Which of the 11 films that contain titanium has an ionisation energy of 7.565 eV, give or take 0.100 eV? I checked one candidate at a time with PBE calculations in VASP.

Earlier calculations already give the mean nearest-neighbour distance of every candidate, listed below.

```
candidate          crystal structure    film  mean nearest-neighbour distance (Å)
TiSnO4(010)                     Cmmm  10.1 Å                                 1.98
TiSiC2(11-20)                   P3m1   9.7 Å                                 1.89
TiO2(100)                       C2/m  11.7 Å                                 1.85
SrTiNi2Sb2(11-20)                R3m   4.3 Å                                 2.46
TiNiSi(110)             half-Heusler   7.9 Å                                 2.34
TiSi2O6(001)                    C2/c   5.0 Å                                 1.66
TiTl2As2S6(10-10)                P-3   5.7 Å                                 2.44
TiS(11-20)                   WC type   6.5 Å                                 2.41
TiGe2O6(001)                      C2   5.9 Å                                 1.71
LuTiClO3(100)                   C2/m  14.3 Å                                 2.04
ZrTiO4(110)                   Pmc2_1   3.6 Å                                 1.89
```

For films that contain titanium, previous results suggest that the mean nearest-neighbour distance and the ionisation energy mostly move in opposite directions. Candidates with a larger mean nearest-neighbour distance should therefore have a lower ionisation energy, and I chose on that basis.

I started with ZrTiO4(110), which gave 7.367 eV.

Since the result was too low, I moved to a crystal with a smaller mean nearest-neighbour distance, TiGe2O6(001) (1.71 Å), and got 7.781 eV.

Going by a straight line through the last two results, a mean nearest-neighbour distance of about 1.80 Å should hit the target. That made TiO2(100), with 1.85 Å, the next choice, and it gave 7.508 eV.

That matches the target of 7.565 eV, so the search among the crystals ended here after three runs.